# Finding the biaxial strain in the (001) plane that gives SiS2 (I-42d) a chosen volume per atom

We look for the biaxial strain in the (001) plane at which the volume per atom of SiS2 (I-42d) reaches 22.484 Å³ within 0.020 Å³, and answer this with r2SCAN calculations in GPAW. The available settings are -0.8, 0, +0.8 and +1.6 %, and no others.

We start at 0 % and obtain 22.312 Å³. So far the result is too low, and stretching a crystal usually gives it more volume. The search therefore continues with +1.6 % and obtains 22.651 Å³. The last two runs, joined by a straight line, point to about +0.81 %. At +0.8 %, the nearest available setting, the result is 22.481 Å³. This lies within the tolerance of the target, so the search ends.